# Films with (110) faces that contain indium: screening by surface energy

The surface energy of 11 films with (110) faces that contain indium is calculated one by one with PBE in VASP 6.6.1 until one comes to 0.16 J/m² within 0.04 J/m².

Earlier calculations give the mean nearest-neighbour distance of each candidate, listed below.

```
candidate      crystal structure    film  mean nearest-neighbour distance (Å)
Sc2InN3(110)              I4/mmm   9.2 Å                                 2.22
InAu(110)                 P4/mmm   8.0 Å                                 2.98
ZrInCN(110)               P4/mmm   4.6 Å                                 2.17
LuInCu2(110)             Heusler   7.0 Å                                 2.80
GaInN2(110)                I-42d   5.1 Å                                 1.95
InSb(110)            zinc blende  14.1 Å                                 2.86
InAs(110)            zinc blende  13.1 Å                                 2.66
Al3InCu2(110)               Fmm2   4.3 Å                                 2.53
ScInCu2(110)             Heusler   9.1 Å                                 2.75
Al4In(110)                I4/mmm   8.5 Å                                 2.91
NaIn(110)              CsCl type  16.1 Å                                 3.26
```

The candidates are films with (110) faces that contain indium. Earlier results for films with (110) faces that contain indium indicate that a larger mean nearest-neighbour distance mostly comes with a lower surface energy, and this guides which candidate is tried.

Sc2InN3(110) comes first and gives 0.95 J/m². Too high: the search moves to a larger mean nearest-neighbour distance, choosing Al4In(110) (2.91 Å). The result is 0.65 J/m². The next candidate, NaIn(110), has a larger mean nearest-neighbour distance of 3.26 Å and gives 0.16 J/m². The search stops here, since this crystal meets the target. Total: three runs.